Crystals of four elements: screening for a given effective hole mass

Among 15 crystals of four elements, I wanted one with an effective hole mass of 0.39 mₑ, to within 0.07 mₑ. The effective hole mass was calculated with SCAN in VASP for one candidate at a time. Before these calculations, the structures had been relaxed with r2SCAN.

I collected the band gap of the candidates from earlier calculations in this table:

| candidate | band gap (eV) |
|---|---|
| Al4CdAs4S (R3m) | 1.914 |
| HgSiH2O4 (Pmc2_1) | 1.056 |
| LuYTa2O8 (P2) | 4.503 |
| AlGa2Sb2P (P3m1) | 0.405 |
| HfSi2GeO8 (Pmmm) | 2.246 |
| Zn3AlInO6 (R3m) | 0.966 |
| AlGa2InO6 (Cm) | 2.590 |
| HfSiGe2O8 (C2/m) | 3.022 |
| MgZnCd2O4 (Pm) | 0.877 |
| AlIn4As3P2 (R3m) | 0.446 |
| CsLiMoS4 (F-43m) | 1.792 |
| Si4GeSnC6 (Cm) | 1.265 |
| Sr2SiGeO6 (Pmma) | 1.579 |
| SrHfSi3O9 (P-6c2) | 5.310 |
| Y2Sc2GaN5 (C2/m) | 0.933 |

In earlier results for crystals of four elements, the effective hole mass is mostly larger when the band gap is larger. This trend guides the choice.

The first candidate is Sr2SiGeO6, and its effective hole mass comes out as 1.13 mₑ.

To bring the value down I chose AlIn4As3P2, with a smaller band gap (0.446 eV). It gives 0.10 mₑ.

Drawing a straight line through the last two results points to a band gap near 0.765 eV. I ran MgZnCd2O4, with 0.877 eV, and got 0.56 mₑ.

After three runs, the search ends without a match. Going by the results so far and the rule I used to pick candidates, the crystal I am after should have a band gap between 0.446 eV and 0.877 eV, but none of the untried candidates falls in that range. The closest I got was MgZnCd2O4, at 0.56 mₑ.